# Search over pressure for the target lattice parameter c of Si2N2O (Cmc2_1)

We looked for the pressure at which the lattice parameter c of Si2N2O (Cmc2_1) comes to 4.76 Å, allowing a tolerance of 0.01 Å. Each run used LDA in Quantum ESPRESSO. Bear in mind that we can only look at 0, 1.5, 3 and 6 GPa, since those are the settings for which runs can be done here.

A first calculation at 0 GPa yields 4.84 Å. The value so far is too high. Since pressure usually shortens the lattice parameters, the next setting to try is 1.5 GPa, which gives 4.82 Å. A straight-line estimate through the last two runs lands at about 6.0 GPa. Since 6 GPa is the nearest available setting, that was run next, giving 4.76 Å. That is close enough to the target of 4.76 Å, and the search ends.

For reference, here are the runs from this entry in the order in which they were done.

```json
[
  {"pressure (GPa)": 0, "c (Å)": 4.84},
  {"pressure (GPa)": 1.5, "c (Å)": 4.82},
  {"pressure (GPa)": 6, "c (Å)": 4.76}
]
```